The candidates are 8 films with (10-10) faces. The goal is an electron affinity of 1.8 eV, within 0.1 eV. Each candidate is calculated separately with PBEsol in Quantum ESPRESSO.

Each candidate has a band gap from earlier calculations. These values are collected in the following table.

\begin{tabular}{lrrr}
\hline
candidate & crystal structure & film & band gap (eV) \\
\hline
CdHgS2(10-10) & P6\_3mc & 3.6 Å & 1.2 \\
Sc2AlN3(10-10) & P-3m1 & 10.7 Å & 0.9 \\
SrCa2F6(10-10) & P-3m1 & 6.8 Å & 6.1 \\
Ga5InN6(10-10) & P31m & 4.9 Å & 1.2 \\
AlInCu2O4(10-10) & P-3m1 & 5.3 Å & 0.7 \\
YAuO2(10-10) & P6\_3/mmc & 15.3 Å & 2.6 \\
Pb3SeS2(10-10) & P-3m1 & 3.7 Å & 0.7 \\
GaP(10-10) & wurtzite & 10.0 Å & 1.3 \\
\hline
\end{tabular}

Earlier results cover films with (10-10) faces. They show that a larger band gap mostly comes with a smaller electron affinity. The workflow uses this to pick candidates.

The first candidate is Sc2AlN3(10-10). Its electron affinity comes out as 3.0 eV. Since the value is too high, the next crystal needs a larger band gap. YAuO2(10-10) has a band gap of 2.6 eV. Its calculated value is 2.9 eV. The value exceeds the target. A crystal with a larger band gap is chosen next: SrCa2F6(10-10), at 6.1 eV. It gives 1.5 eV. The search is complete, and it did not find the wanted crystal. Its band gap should fall between 2.6 eV and 6.1 eV, given the results and the rule used to choose candidates. No remaining candidate falls there. The closest result, 1.5 eV, belongs to SrCa2F6(10-10). This took three runs in all.